The target was a mean nearest-neighbour distance of 2.7696 Å, with a tolerance of 0.0100 Å, and the candidates were 12 crystals of space group R-3m. Each run used PBEsol in the unnamed plane-wave code and covered a single candidate. The table below listed the candidates with their mean atomic mass, which was known before the search began.

```
candidate,mean atomic mass (u)
InCuSn,99.03
La2Ag17,111.14
Cd6As3P,93.02
Sn2Pb3Se5,125.39
MnSe,66.95
AgMo,101.91
Sc2GeS,48.65
Sn2TeS3,76.87
HgAsSe2,108.36
FeCo6,58.49
TiTaC2,63.21
CoIr3W2,167.21
```

Among crystals of space group R-3m, earlier results showed that the mean nearest-neighbour distance was mostly larger where the mean atomic mass was higher. The search followed this trend.

A first run was made for TiTaC2, giving 2.1795 Å.

Since the value was below the target, the search moved to a higher mean atomic mass with Sn2Pb3Se5, at 125.39 u, which gave 3.0112 Å.

From the last two results, a linear estimate gave a mean atomic mass of about 107.33 u. Of those not yet calculated, HgAsSe2 was nearest at 108.36 u. It gave 2.7717 Å.

This crystal met the target within the tolerance, and the search ended after three runs.